MACE-MPA-0 calculations in MACE 0.3.16, done one candidate at a time, are used to find which of 15 crystals that contain germanium has a volume per atom within 0.600 Å³ of 37.717 Å³.

The table gives the known mean atomic mass of every candidate.

```
candidate,structure,mean atomic mass (u)
NiRu3SiGe,Pmn2_1,77
Mn2CdReGe2,Cccm,92
SiGe2SnO8,C2/m,35
Zr2HfGe2O10,R-3m,44
HfGeO4,Fmmm,53
Sc4GeO8,C2/m,29
Zr2GeO6,Immm,39
SiGe3,C2/m,61
SiGe2PbSe5,Cm,86
HfSi2GeO8,P222_1,36
TiRuGe,P4/nmm,74
La2CuAgGe4,P-4m2,92
SiGeN2O,P2_1,29
Lu4GeSnTe2,I-4,143
NiPdIr2Si3Ge,Pm,88
```

Earlier results for crystals that contain germanium show that those with a higher mean atomic mass mostly have a larger volume per atom, and we use this to guide the choice. First, HfSi2GeO8 is calculated, with a result of 10.630 Å³. The result lies below the target, so we pick Lu4GeSnTe2, whose mean atomic mass of 143 u is higher. Its result is 37.742 Å³. The result is within the tolerance, so this is the crystal we were looking for.